## Finding the share of Tl replaced by Cs that gives Tl2SnCl6 (Fm-3m) a target volume per atom

The target here is a volume per atom of 31.86 Å³ for Tl2SnCl6 (Fm-3m), accepted within 0.20 Å³. Runs at different values of the share of Tl replaced by Cs are calculated with r2SCAN in the unnamed plane-wave code until one meets it. Calculations are possible at 0, 25, 50, 75 and 100 %. Settings in between these values are not covered.

The starting point is 75 %, and the result there is 30.92 Å³. This is below the target, and a single run does not show which way to move, so a second run is made at 50 %. It gives 29.91 Å³. From the last two runs, a linear estimate puts the target at about 98 %. The run is made at 100 %, the nearest available setting, and gives 32.00 Å³. With 32.00 Å³ at 100 %, the target is met, and the search ends after three runs.